The task is to find, among 11 crystals of space group I4/mcm, one with a mean nearest-neighbour distance of 2.0479 Å within 0.0400 Å. Each candidate is calculated in turn with PBE in Quantum ESPRESSO.

Known in advance is the mean atomic mass of every candidate:

| candidate | mean atomic mass (u) |
|---|---|
| CuRh2 | 90 |
| SrPdF4 | 45 |
| AlBiO3 | 57 |
| W2B | 126 |
| CaRuO3 | 38 |
| Ba3HfO5 | 74 |
| TlTe | 166 |
| MgHfO3 | 50 |
| CsPbCl3 | 89 |
| ZnCuF4 | 34 |
| Ta2Si | 130 |

Guide for the choice: in earlier results for crystals of space group I4/mcm, the mean nearest-neighbour distance is mostly larger where the mean atomic mass is higher.

1. Candidate one, W2B, has a mean nearest-neighbour distance of 2.3922 Å.
2. Since the value is too high, the search moves to a lower mean atomic mass. The choice is CuRh2 (90 u), which gives 2.4534 Å.
3. With CuRh2, the result moved away from the target, which the rule of thumb did not predict. Mean atomic mass is not everything, and the search continues. To bring the value down, MgHfO3 is taken next, since its mean atomic mass is lower (50 u). The result is 2.1078 Å.
4. The straight line through the last two points meets the target at a mean atomic mass near 43 u. The candidate closest to this is SrPdF4 (45 u): 2.1001 Å.
5. The result lies above the target, so CaRuO3, whose mean atomic mass is lower at 38 u, is tried. It gives 2.0747 Å.

Here the crystal meets the target of 2.0479 Å, and no further candidates need checking.